Search among crystals that contain silver for a given maximum zone-centre phonon frequency without LO shift

Target: a maximum zone-centre phonon frequency without LO shift of 577 cm⁻¹ within 20 cm⁻¹, among 12 crystals that contain silver. Each candidate is calculated in turn with HSE06 in the unnamed plane-wave code.

Below are the mean nearest-neighbour distances of all candidates, as calculated earlier.

| candidate | structure | mean nearest-neighbour distance (Å) |
|---|---|---|
| Zn2AlAgTe4 | I-42m | 2.66 |
| CoAg3 | Cu3Au type | 2.87 |
| In5Ag | P4/mmm | 3.18 |
| LaAgO2 | R-3m | 2.14 |
| LiCdAgSiS4 | I-4 | 2.28 |
| NiAgO2 | R-3m | 1.99 |
| In2Ag | antifluorite | 2.88 |
| In2AgAuS4 | I-4 | 2.50 |
| LiAgB2Se4 | I-4 | 2.21 |
| InAgO2 | R-3m | 2.11 |
| SrGa2Ag3 | P6/mmm | 2.85 |
| Ag3Pd | I4/mmm | 2.87 |

In earlier results for crystals that contain silver, mean nearest-neighbour distances and maximum zone-centre phonon frequencies without LO shift mostly move in opposite directions: a larger mean nearest-neighbour distance usually means a lower maximum zone-centre phonon frequency without LO shift. This guides the choice.

In5Ag first. Its maximum zone-centre phonon frequency without LO shift comes out as 109 cm⁻¹. Below the target, so a smaller mean nearest-neighbour distance is tried next. LiCdAgSiS4, at 2.28 Å, gives 525 cm⁻¹. By a straight line through the last two results, the target lies near a mean nearest-neighbour distance of 2.17 Å. LaAgO2, at 2.14 Å, comes nearest and gives 573 cm⁻¹. Match found after three runs: this crystal meets 577 cm⁻¹ within tolerance.